The task: find the biaxial strain in the (10-10) plane at which Al2CoCu (R3m) has a volume per atom of 13.385 Å³, to within 0.030 Å³. We compute with MACE-MPA-0 in MACE. Runs are possible at 0, +1, +2 and +3 %, and at no other setting.

The search begins at 0 %, which gives 13.318 Å³. We know that stretching a crystal usually gives it more volume. With the current value too low, this points to +2 %, which yields 13.582 Å³. Between 0 % and +2 % the value crosses the target, so we pick +1 %. The result is 13.449 Å³. Neither 0 % nor +1 % gives a result within the tolerance, although the target 13.385 Å³ lies between them and no setting exists in between. The best available choice is +1 %, with 13.449 Å³. A linear estimate puts the target near +0.5 %.